The question here is which of 13 crystals of space group Pm that contain tin reaches a longitudinal speed of sound of 3.05 km/s, give or take 0.20 km/s. We calculated the longitudinal speed of sound one candidate at a time, using PET-OMAD-S in UPET.

From earlier calculations we already know the mean nearest-neighbour distance for every candidate. These values are shown here:

| candidate | mean nearest-neighbour distance (Å) |
|---|---|
| Si3Ge2SnN8 | 1.788 |
| ZnGa2SnN4 | 1.962 |
| InCuAgSn | 2.701 |
| Cu2AgAuPd2Sn2 | 2.700 |
| Ge6Sn2TeSe7 | 2.686 |
| Si4Ge6SnPb | 2.426 |
| ZnIn2SnN4 | 2.070 |
| Si3SnPbC3 | 2.036 |
| ZnAl2SnN4 | 1.922 |
| Sc2ZnSnN4 | 2.049 |
| SiSnPbC | 2.352 |
| HfSi3GeSnN8 | 1.794 |
| SiGeSnN4 | 1.816 |

Our choice was guided by earlier results for crystals of space group Pm that contain tin, where those with a larger mean nearest-neighbour distance mostly have a lower longitudinal speed of sound. For ZnAl2SnN4, our first candidate, we get a longitudinal speed of sound of 7.38 km/s. The value is above the target, so we picked InCuAgSn, which has a larger mean nearest-neighbour distance (2.701 Å). Its result is 3.13 km/s. This matches 3.05 km/s within the tolerance, so the search is over.